Finding the biaxial strain in the (0001) plane that gives LaYAl2O6 (R32) a target in-plane stress

The target here is an in-plane stress of 9.90 GPa for LaYAl2O6 (R32), accepted within 1.00 GPa. Runs at different values of the biaxial strain in the (0001) plane are calculated with PBE in VASP 6.6.1 until one meets it. Only the settings -2.4, -1.2, +1.2 and +2.4 % can be computed.

A first run is made at -2.4 %. It gives -11.57 GPa. So far the value is too low. It is known that more stretching needs more tensile stress, and this points to -1.2 % as the next setting. The run there returns -5.52 GPa. A linear estimate from the last two results places the target near +1.9 %. The next run is therefore at +2.4 %, the closest setting available, and it gives 9.79 GPa. That is close enough to the target of 9.90 GPa, and the search stops after three runs.